Target: an effective electron mass of 0.100 mₑ, within 0.009 mₑ. The candidates are 8 sheets that contain tellurium. We run PBE+D4 calculations in CP2K, one crystal after another. The table below shows the minimum direct gap for each candidate. These values come from earlier calculations.

```
candidate           form  minimum direct gap (eV)
Ga2TeSe         3 layers                      0.9
Bi2TeSe2        2 layers                      0.6
InBi2SbTe6  single layer                      0.9
Ga4TeSe2S   single layer                      1.4
Bi3SbTe6        2 layers                      0.6
Bi2Te2Se        2 layers                      0.6
In4TeSe2S   single layer                      1.3
Al4TeSe2S   single layer                      1.5
```

Earlier results for sheets that contain tellurium show a trend. Those with a larger minimum direct gap mostly have a larger effective electron mass. We use this to guide the choice.

1. The search begins with Ga2TeSe, which gives 0.130 mₑ.
2. Since the value is too high, we look for a smaller minimum direct gap. Bi2TeSe2 has 0.6 eV. It gives 0.095 mₑ.

This is the crystal the search was after. It took two runs to find it.